A crystal with a change in volume per atom of 1.16 % (tolerance 0.10 %) is sought among 13 point defects in crystals that contain sulfur. Each candidate is calculated in turn, using r2SCAN+D3(BJ) in VASP.

Values of distance to the site's neighbours for the candidates are known from earlier calculations and are given in the following table.

<table>
<tr><th>candidate</th><th>crystal structure</th><th>defect</th><th>mean distance to neighbours (Å)</th></tr>
<tr><td>Mo2TeSe2S</td><td>P3m1</td><td>As-doped, cell of 24 atoms</td><td>2.53</td></tr>
<tr><td>SnS2</td><td>CdI2 type</td><td>Ge-doped, cell of 27 atoms</td><td>2.44</td></tr>
<tr><td>Ta2CuS4</td><td>P3m1</td><td>N-doped, cell of 28 atoms</td><td>1.94</td></tr>
<tr><td>SnTeS</td><td>P3m1</td><td>Sb-doped, cell of 24 atoms</td><td>2.84</td></tr>
<tr><td>ZrSnSe2S2</td><td>P3m1</td><td>12.5% Cl</td><td>2.70</td></tr>
<tr><td>HfSnS4</td><td>P-3m1</td><td>Nb-doped, cell of 24 atoms</td><td>2.50</td></tr>
<tr><td>Sn4TeS7</td><td>P3m1</td><td>25% Al</td><td>2.43</td></tr>
<tr><td>Sn4Se7S</td><td>Pm</td><td>I-doped, cell of 24 atoms</td><td>3.05</td></tr>
<tr><td>NbWSe3S</td><td>P3m1</td><td>8.33% Bi</td><td>2.91</td></tr>
<tr><td>WS2</td><td>P6_3/mmc</td><td>Ir-doped, cell of 24 atoms</td><td>2.44</td></tr>
<tr><td>In2SeS</td><td>Pm</td><td>Sb-doped, cell of 32 atoms</td><td>2.76</td></tr>
<tr><td>ZrHf2S6</td><td>P-3m1</td><td>As-doped, cell of 36 atoms</td><td>2.69</td></tr>
<tr><td>NbReW2S8</td><td>Pmm2</td><td>Ta-doped, cell of 24 atoms</td><td>2.44</td></tr>
</table>

The selection was guided by earlier results for point defects in crystals that contain sulfur, according to which those with a larger distance to the site's neighbours mostly have a larger change in volume per atom. For Ir-doped WS2, taken first, the change in volume per atom is found to be 0.66 %. Below target, hence a candidate with a larger distance to the site's neighbours: As-doped Mo2TeSe2S (distance to the site's neighbours 2.53 Å) gives −1.08 %. The result for As-doped Mo2TeSe2S moved away from the target, against the rule of thumb. The distance to the site's neighbours is therefore not all that counts. The search is continued. To raise the value, Sb-doped SnTeS is calculated (distance to the site's neighbours 2.84 Å, larger): 1.12 %. The crystal sought is therefore this one. No further candidates were examined.